Locating a target Debye temperature within a set of crystals of two elements

Among 11 crystals of two elements, we searched for one with a Debye temperature of 731.6 K, within 10.0 K, calculating one candidate at a time with UPET 0.3.1 at the PET-MAD-S 1.6+D3(BJ) level. The following table lists the mean atomic mass, already known, for each of the candidates.

| candidate | mean atomic mass (u) |
|---|---|
| GeC (P6_3mc) | 42 |
| ZnTe (P6_222) | 96 |
| CdTe (P6_222) | 120 |
| InAs (wurtzite) | 95 |
| Zr3N4 (Fd-3m) | 47 |
| GaSb (wurtzite) | 96 |
| InS (Pnnm) | 73 |
| AlSb (zinc blende) | 74 |
| MgTe (rock salt) | 76 |
| InP (zinc blende) | 73 |
| AlSb (wurtzite) | 74 |

Among crystals of two elements, a higher mean atomic mass has mostly gone with a lower Debye temperature in earlier results, and the choice of candidates is guided by this.

1. We began with InP, whose Debye temperature comes out as 282.3 K.
2. Since the result falls short of the target, we moved to a lower mean atomic mass and calculated GeC (42 u), obtaining 725.5 K.

Since this lies within the tolerance, this crystal is the one that was looked for, and two runs were needed in all.